Films that contain arsenic screened for a target ionisation energy

Calculations with r2SCAN+rVV10 in the unnamed code are used to search 9 films that contain arsenic. The target is an ionisation energy of 5.57 eV, with a tolerance of 0.03 eV. One candidate is calculated at a time. The geometries were not relaxed with the same method. They had been relaxed with PBEsol in advance. We begin with known results. Earlier calculations provide the band gap of each candidate, as listed below.

| candidate | crystal structure | film | band gap (eV) |
|---|---|---|---|
| Mg2As2O7(110) | C2/m | 10.2 Å | 4.13 |
| Ga5Sb3AsP(100) | – | 8 Å, P at the surface | 1.02 |
| AlGa4SbAs4(010) | Cm | 6.1 Å | 0.34 |
| AlInAsP(11-20) | R3m | 12.2 Å | 1.30 |
| AlIn4As2P3(11-20) | R3m | 8.3 Å | 1.53 |
| In3AsPN(11-20) | P3m1 | 4.0 Å | 1.87 |
| Ga5Sb3As2(100) | – | 8 Å, As at the surface | 0.96 |
| GaIn3AsN3(11-20) | P3m1 | 3.6 Å | 1.63 |
| Ga5Sb3AsN(100) | – | 8 Å, N at the surface | 0.98 |

The choice is guided by a trend. For films that contain arsenic, those with a larger band gap mostly show a higher ionisation energy. We begin with AlIn4As2P3(11-20). The result is 5.46 eV. The result lies below the target. We therefore turn to a crystal with a larger band gap: GaIn3AsN3(11-20), at 1.63 eV. Its value is 5.57 eV. With this result the target is met. The search ends here.